# Selection from films with (110) faces that contain tungsten by surface energy

Which of 12 films with (110) faces that contain tungsten has a surface energy of 3.09 J/m², within 0.07 J/m², is examined here with SevenNet-l3i5 in SevenNet, the surface energy being calculated for one candidate at a time.

Earlier calculations provide the mean nearest-neighbour distance for each candidate, as summarized below.

| candidate | crystal structure | film | mean nearest-neighbour distance (Å) |
|---|---|---|---|
| W2MoSi6(110) | C2/m | 8.5 Å | 2.506 |
| W2Mo5(110) | C2/m | 8.7 Å | 2.599 |
| W2Mo(110) | C2/m | 9.0 Å | 2.646 |
| VWSi4(110) | C2/m | 5.9 Å | 2.493 |
| W(110) | bcc | 11.3 Å | 2.703 |
| TiNi2W(110) | P4/mmm | 5.6 Å | 2.571 |
| CrWN2(110) | I4mm | 3.9 Å | 1.916 |
| WSiGe(110) | I4mm | 9.3 Å | 2.572 |
| W3Si4Ge2(110) | C2/m | 7.6 Å | 2.523 |
| TaW3(110) | Fm-3m | 6.7 Å | 2.721 |
| WP(110) | I4_1md | 5.7 Å | 2.359 |
| WMo2(110) | I4/mmm | 8.9 Å | 2.678 |

Among films with (110) faces that contain tungsten, a larger mean nearest-neighbour distance has been found in earlier results to go mostly with a higher surface energy, and the selection was guided accordingly.

The first candidate is WMo2(110), for which a surface energy of 2.89 J/m² is obtained. The result lies below the target. Accordingly, TaW3(110), whose mean nearest-neighbour distance of 2.721 Å is larger, is calculated next and gives 3.06 J/m². This crystal meets the target within the tolerance and is thus the one being looked for.